Here I looked for the pressure that gives Ba2ZrSnO6 (Fm-3m) a density of 6.724 g/cm³, allowing a deviation of 0.009 g/cm³. All runs used r2SCAN in the unnamed plane-wave code. Since the calculations can only be done at 0, 1.5, 3 and 4.5 GPa, the question really comes down to which of these settings gets closest.

The first run, at 0 GPa, gives 6.668 g/cm³. The current result is too low, and pressure raises the density. Putting those two together, the next setting to try was 3 GPa. It gave 6.788 g/cm³. If the value changed linearly, the target would be reached near 1.4 GPa. So the next run is at 1.5 GPa, the nearest setting available, giving 6.729 g/cm³. This result is within the tolerance, which ends the search.